Searching over the strain along [010] under uniaxial stress for a chosen minimum direct gap of ThO2 (Pnma)

Here the goal is a minimum direct gap of 3.50 eV for ThO2 (Pnma), within 0.02 eV, and the setting to vary is strain along [010] under uniaxial stress. All runs use PBEsol in the unnamed code. The available runs are at -2, -1, 0, +1 and +2 %, and computing at any other setting was not possible.

First try: 0 %, which gives 3.42 eV. Since the value is too low and a single point gives no direction, I tried +2 % next, which gives 3.59 eV. From a linear estimate through the last two runs, the target should be near +0.9 %. The closest available setting, +1 %, gives 3.50 eV. Close enough: the result is within tolerance, and three runs were needed in total.